Here the goal is a band gap of 1.42 eV, to within 0.20 eV, among 13 crystals of four elements. I did the calculations one by one with PBE in Quantum ESPRESSO.

For each candidate, the mean nearest-neighbour distance is known from earlier calculations and is shown below.

| candidate | structure | mean nearest-neighbour distance (Å) |
|---|---|---|
| Ba2WMoO8 | I-4 | 1.95 |
| Ti2TaCo3Ge3 | Amm2 | 2.47 |
| Al2GaInP4 | R3m | 2.40 |
| NiPdSiGe | Pm | 2.40 |
| HfTiPb2O6 | I4/m | 2.14 |
| NaLaPI | P4/mmm | 3.02 |
| Li2TaOF5 | P3_1 | 1.93 |
| ZrHfGe2O6 | P4/mmm | 2.23 |
| ScGaAsN | P3m1 | 2.14 |
| Ba2ScTaO6 | P4/mmm | 2.19 |
| NaLiMn2Se4 | Pm | 2.47 |
| LuScTa2O8 | Imm2 | 2.00 |
| NaInW2O8 | I-4 | 1.91 |

Earlier results for crystals of four elements suggest that the band gap is mostly smaller when the mean nearest-neighbour distance is larger. That guided my choice. I started with Ba2WMoO8, which gives 4.15 eV. Since the value is too high, the next choice is Ti2TaCo3Ge3, whose mean nearest-neighbour distance is larger at 2.47 Å. The result is 0.00 eV. A straight line through the last two results puts the target at a mean nearest-neighbour distance of about 2.29 Å. Of the candidates left, ZrHfGe2O6 comes nearest with 2.23 Å, and it gives 1.39 eV. So this crystal is the answer, after three runs.